This memo covers a search through 14 crystals of space group P4/mmm for a maximum zone-centre phonon frequency without LO shift of 192.4 cm⁻¹, with a tolerance of 10.0 cm⁻¹. I run PET-OMat-S calculations in UPET on one candidate at a time. I collected the mean nearest-neighbour distance of the candidates from earlier calculations in the following table.

| candidate | mean nearest-neighbour distance (Å) |
|---|---|
| Hf2AlCu | 2.844 |
| CuRuSi2 | 2.553 |
| InPd2Sb | 2.908 |
| Co2NiCu4Ir | 2.467 |
| LaVSO2 | 2.259 |
| Zr2CuPt | 2.857 |
| InSnTe2 | 3.176 |
| Zr2AgPt | 2.917 |
| Al4NiCu3 | 2.544 |
| TiAgIr2 | 2.755 |
| NaLaPI | 3.029 |
| Mn2PdRh | 2.659 |
| Fe6Ni5Pt | 2.517 |
| Sr2NbVO6 | 2.169 |

Earlier results for crystals of space group P4/mmm show that those with a larger mean nearest-neighbour distance mostly have a lower maximum zone-centre phonon frequency without LO shift. This relation guides the choice among the candidates. The first candidate is Fe6Ni5Pt, with a maximum zone-centre phonon frequency without LO shift of 274.4 cm⁻¹. Above the target, so next comes Mn2PdRh, whose mean nearest-neighbour distance is larger at 2.659 Å. It gives 254.6 cm⁻¹. A straight line through the last two results puts the target at a mean nearest-neighbour distance of about 3.105 Å. Of the remaining candidates, InSnTe2 comes nearest (3.176 Å), and it gives 84.9 cm⁻¹. The straight line through the last two results meets the target near a mean nearest-neighbour distance of 2.848 Å, so I ran Hf2AlCu, whose mean nearest-neighbour distance of 2.844 Å is the closest left. It gives 282.7 cm⁻¹. A straight line through the last two points gives a target mean nearest-neighbour distance of roughly 2.996 Å. Among those left, NaLaPI is closest at 3.029 Å, and its result is 191.4 cm⁻¹. This crystal meets the criterion, so I stopped after five runs.